Which biaxial strain in the (001) plane gives Cs2AlGaS4 (C2) a strain normal to the plane of 0.402 %, within 0.090 %? To find out, we ran r2SCAN calculations in VASP at several settings. The calculations are restricted to the following settings: -2.4, -1.2, +1.2 and +2.4 %.

We begin at +2.4 %, which yields -0.854 %.

Because a crystal that is stretched in a plane usually gets thinner across it, a result that is too low tells us which side of the range to try next. We therefore choose +1.2 % and obtain -0.432 %.

A straight line through the last two runs reaches the target at about -1.2 %. The nearest available setting is -1.2 %, which gives 0.458 %.

The result is close enough to the target of 0.402 %, and the search stops after three runs.